Sequential PBEsol calculations in VASP are used to identify, among 11 crystals with the zinc-blende structure, a crystal with a Grüneisen parameter of 0.508 within 0.020.

From earlier calculations, the candidates have the following Debye temperatures:

| candidate | elastic Debye temperature (K) |
|---|---|
| BN | 1905 |
| InAs | 238 |
| TaC | 368 |
| GaP | 434 |
| AlN | 917 |
| GaN | 615 |
| BSb | 469 |
| BaO | 160 |
| MgTe | 183 |
| AlAs | 381 |
| AlSb | 281 |

Earlier results for crystals with the zinc-blende structure show that a higher Debye temperature mostly accompanies a larger Grüneisen parameter. This trend guides the choice of candidates.

The search starts with BaO: 0.439. The value falls short of the target. AlAs, whose Debye temperature is higher at 381 K, is calculated next. It gives 0.530. Linear estimate: Debye temperature of about 328 K. Among the remaining candidates, TaC (368 K) is nearest and yields 0.545. The rule of thumb fails for TaC, showing that Debye temperature is an incomplete guide. Further candidates are evaluated. Since the result is too high, the next candidate has a lower Debye temperature. AlSb, with 281 K, gives 0.494. This is the crystal that was sought, and the search ends.